### Screening crystals of space group C2/m by effective hole mass

The aim was to find which of 9 crystals of space group C2/m had an effective hole mass of 1.73 mₑ, within 0.07 mₑ. The effective hole mass was calculated for one candidate at a time with PBE in CP2K 2026.2. The table below records the band gap of each candidate, taken from earlier calculations.

```
candidate	band gap (eV)
TiSiSn2O8	1.61
Sc3Al2N5	0.65
HfSiSn2O8	1.99
ZrSiSn2O8	2.02
Hf3SiO8	2.81
MgSiO3	4.46
NaCrSe2	0.66
HfSn3O8	1.39
MgSnC2N4	0.53
```

The choice of candidates followed a trend seen in earlier results for crystals of space group C2/m: where the band gap was larger, the effective hole mass was mostly larger as well. The first calculation, for MgSiO3, returned 2.82 mₑ. Above target, so the search moved to a smaller band gap: Hf3SiO8 (2.81 eV) gave 2.23 mₑ. A linear estimate from the last two results placed the target near a band gap of 1.41 eV. The closest candidate left was HfSn3O8, at 1.39 eV, which gave 1.71 mₑ. This was the crystal sought, and the search for 1.73 mₑ ended after three runs.